The pressure required for the density of PbS (rock salt) to reach 8.83 g/cm³, within a tolerance of 0.40 g/cm³, is located by a series of r2SCAN runs in the unnamed plane-wave code. Runs could be performed at -2, -1, 0, 3, 30, 50, 75 and 100 GPa only.

A value of 7.45 g/cm³ results from the initial calculation at 0 GPa. The current value was too low. Given that pressure raises the density, a run at 3 GPa was carried out, and 7.81 g/cm³ was found. The direction is confirmed but the distance is too short, so the next run is placed at 30 GPa. It results in 9.92 g/cm³. No setting meets the tolerance. The neighbouring settings 3 GPa and 30 GPa give results either side of the target of 8.83 g/cm³, but neither lies close enough. The nearer is 3 GPa, with 7.81 g/cm³, and a straight line between the two results reaches 8.83 g/cm³ at about 16.1 GPa.